This search finds the biaxial strain in the (0001) plane for which AlGaSbAs (R3m) reaches a density of 4.584 g/cm³, with a tolerance of 0.008 g/cm³. Runs use PBEsol in VASP. The answer must come from runs at 0, +0.8, +1.6 and +2.4 %, since these are the only settings that can be computed.

A first calculation at 0 % yields 4.688 g/cm³. Stretching a crystal usually lowers its density. As the value is too high, +0.8 % is the next setting to try. It gives 4.632 g/cm³. A linear estimate from the last two runs puts the target at about +1.49 %. The run at +1.6 %, the closest setting, gives 4.579 g/cm³. This is close enough to 4.584 g/cm³. The search is complete.